# Tuning the volume per atom of SnO2 (rutile) by biaxial strain in the (001) plane

At which biaxial strain in the (001) plane does the volume per atom of SnO2 (rutile) reach 12.207 Å³, within 0.040 Å³? We answered this with calculations using rigid-ion Morse in LAMMPS. The available runs are restricted to 0, +1.5, +3 and +4.5 %, and intermediate settings were not computed.

The first run, at +3 %, gives 12.487 Å³.

Given that stretching a crystal usually gives it more volume, a value that is too high points toward +1.5 %, and the run there gave 12.220 Å³. That is close enough to the target, 12.207 Å³, and the search stops here after two runs.